The question is which of 10 crystals that contain tin has a band gap of 0.737 eV, within 0.090 eV. It is answered by calculating the band gap of the candidates one by one, with GLLB-SC in GPAW. Before these calculations, the crystal structures had been relaxed with PBE.

For all candidates, the mean atomic mass is known in advance. It is given in the table below.

| candidate | structure | mean atomic mass (u) |
|---|---|---|
| ZrSn3S8 | R-3m | 58.65 |
| SiGeSnN4 | P2_1/m | 39.35 |
| CsRbSnBr2Cl4 | I-4m2 | 70.97 |
| Si7SnC8 | Cm | 25.71 |
| MgSiGeSnN4 | P1 | 37.47 |
| SnO2 | P4_2/nmc | 50.24 |
| SnSe2 | P6_222 | 92.22 |
| ZnSnAsP | I2_12_12_1 | 72.50 |
| ZnSnPb6Te8 | P2/m | 153.01 |
| Si4SnC5 | I-4m2 | 29.11 |

For crystals that contain tin, the mean atomic mass and the band gap have mostly moved in opposite directions in earlier results: a higher mean atomic mass went with a smaller band gap. The next candidate is chosen on this basis.

The search is started with CsRbSnBr2Cl4. Its band gap comes out as 3.979 eV. This result is too high, so a crystal with a higher mean atomic mass is chosen next: ZnSnPb6Te8, whose mean atomic mass is 153.01 u. It gives 0.670 eV. With this crystal the target is reached, so no further candidates need to be calculated.